The search concerned AlAs (zinc blende): at which pressure would its minimum direct gap be 3.132 eV, within 0.010 eV? It was carried out with G0W0@PBE in VASP. Relaxation of the crystal structures had been carried out earlier, with PBEsol. No settings other than 0, 0.5, 1, 1.5 and 2 GPa could be used for the runs.

The value obtained in the first run, at 0 GPa, was 2.954 eV. A value that was too low came from the first run, which had used the outermost setting. This left settings on a single side, and the run with 0.5 GPa that came next gave 3.014 eV. A linear estimate from the last two runs placed the target near 1.48 GPa. The run was made at the nearest available setting, 1.5 GPa, and gave 3.129 eV. With this value inside the tolerance, the search was complete after three runs.

The runs described above are listed in the table below in the order in which they were carried out.

| pressure (GPa) | minimum direct gap (eV) |
|---|---|
| 0 | 2.954 |
| 0.5 | 3.014 |
| 1.5 | 3.129 |